We have 10 crystals of 5 elements, and we want to find one with a band gap of 4.4 eV, within 0.2 eV. The band gap is calculated with r2SCAN in VASP, one candidate at a time.

Before we start, it helps to look at the known mean atomic mass of each candidate, listed below.

| candidate | structure | mean atomic mass (u) |
|---|---|---|
| ZnCd4HgTe3Se3 | Cm | 111 |
| Be2SiSnSb2As2 | P1 | 70 |
| LaScTaNbO8 | P2 | 49 |
| Al7InSb3As2P3 | Pm | 57 |
| Ca2AgAu3Si2S8 | P2 | 68 |
| SrMgZrSnO6 | I-4 | 42 |
| Al2In4B2Sb3As5 | P1 | 80 |
| Al3B3SbP2N3 | P31m | 28 |
| AlGa10InSb8As4 | P1 | 88 |
| MgZnAl2Ga2O8 | Imm2 | 29 |

Let us use what is already known about crystals of 5 elements. For these crystals, earlier results show that a higher mean atomic mass mostly comes with a smaller band gap, and this helps us decide which candidate to try.

We start with SrMgZrSnO6, whose band gap comes out as 4.0 eV.

Too low, so next comes MgZnAl2Ga2O8 with a lower mean atomic mass of 29 u, giving 4.3 eV.

Because this result is within the tolerance, this crystal is the one we were looking for.